There are 10 crystals that contain lead to choose from, and the target is a volume per atom of 12.6 Å³, within 0.6 Å³. Each candidate gets its own PET-MAD-S 1.6 calculation in UPET. Each candidate comes with a known mean atomic mass, shown in the following table.

| candidate | structure | mean atomic mass (u) |
|---|---|---|
| Zr10AlGaPb6 | P-31m | 125.12 |
| HfTiPb2O6 | I4mm | 73.68 |
| TiPb3F10 | Pmmm | 61.39 |
| Pb4Bi2PN | Amm2 | 161.47 |
| Na2SrPbS4 | I-42m | 58.63 |
| WPbO4 | I4_1/a | 75.84 |
| Pb7Se5S2 | Immm | 136.38 |
| BaTi2PbO6 | Amm2 | 53.63 |
| MgSn3Pb2S6 | P4/mmm | 82.27 |
| Cu6SnPb | Pmm2 | 88.40 |

Earlier results for crystals that contain lead show that those with a higher mean atomic mass mostly have a larger volume per atom as well, which helps guide the choice.

The search starts with Cu6SnPb, which gives 14.7 Å³. Above the target, then. Next in line is HfTiPb2O6, chosen for its lower mean atomic mass of 73.68 u, and it gives 13.4 Å³. The last two points suggest, along a straight line, a mean atomic mass near 64.62 u. Among those left, TiPb3F10 is closest at 61.39 u, and its result is 13.5 Å³. The rule of thumb fails for TiPb3F10, whose result moves away from the target. Something besides mean atomic mass matters, so more candidates follow. Since the value is above the target, Na2SrPbS4 follows, its mean atomic mass of 58.63 u being lower. It returns 26.1 Å³. Against expectation, Na2SrPbS4 lands further from the target. Clearly mean atomic mass alone does not decide the outcome, and the search continues. Since the value is above the target, BaTi2PbO6 follows, its mean atomic mass of 53.63 u being lower. It returns 12.8 Å³. The search stops at BaTi2PbO6, whose value of 12.8 Å³ meets the target.